The question for Al5Sb3As2 (I-4m2) is at which biaxial strain in the (001) plane its volume per atom reaches 28.01 Å³, within 0.02 Å³. We are answering it with SevenNet-l3i5 calculations in SevenNet 0.13.0. Only 0, +0.5, +1 and +1.5 % are open to us as settings for the runs.

At 0 %, the starting point, the result is 27.82 Å³. Our current value is too low, and stretching a crystal usually gives it more volume. That tells us which side to search, so the next setting was +0.5 %, giving 27.94 Å³.

A linear estimate from the last two runs points to about +0.79 %. The nearest available setting is +1 %, and it gives 28.06 Å³. No setting meets the tolerance. The neighbours +0.5 % and +1 % bracket the target of 28.01 Å³, with +1 % nearer at 28.06 Å³. Drawing a straight line between their results, we would expect 28.01 Å³ at about +0.79 %.